Which of 14 crystals that contain indium has a Fermi velocity of 4.385 ×10⁵ m/s, within 0.300 ×10⁵ m/s? The Fermi velocity is calculated for one candidate at a time with PBE in CP2K. From earlier calculations, the mean nearest-neighbour distance of every candidate is already known, as listed below.

| candidate | structure | mean nearest-neighbour distance (Å) |
|---|---|---|
| In2CO | R3m | 2.21 |
| InS | CsCl type | 3.02 |
| NaInO | P4/mmm | 2.32 |
| NaInSe | P4/mmm | 2.83 |
| InBAsP | R3m | 2.23 |
| InCu2Au | F-43m | 2.76 |
| InC | rock salt | 2.42 |
| GaInBi2 | P4/mmm | 3.33 |
| AlInTeC | R3m | 2.33 |
| GaInSb2 | P4/mmm | 3.17 |
| InRu | CsCl type | 2.81 |
| GaInSbN | Pmm2 | 2.25 |
| InSi | I-4m2 | 2.80 |
| GaIn | I-4m2 | 2.94 |

In earlier results for crystals that contain indium, those with a larger mean nearest-neighbour distance were mostly the ones with a higher Fermi velocity. This is used to pick the next candidate.

The first candidate is NaInSe, with a Fermi velocity of 6.458 ×10⁵ m/s.

Too high. Moving to a smaller mean nearest-neighbour distance, the next choice is InC (2.42 Å), which yields 7.670 ×10⁵ m/s.

For InC, the value moved the wrong way despite the mean nearest-neighbour distance, which shows that the mean nearest-neighbour distance does not decide everything. The search continues from here. For In2CO, chosen for its smaller mean nearest-neighbour distance of 2.21 Å after a result that was too high, the calculation gives 3.696 ×10⁵ m/s.

From a linear estimate through the last two results, the target lies near a mean nearest-neighbour distance of 2.25 Å. The closest remaining candidate is GaInSbN, at 2.25 Å, which gives 7.092 ×10⁵ m/s.

The next candidate, InBAsP, has a smaller mean nearest-neighbour distance (2.23 Å), as the last result was too high. It gives 4.251 ×10⁵ m/s.

That is close enough to 4.385 ×10⁵ m/s, so the search stops after five runs.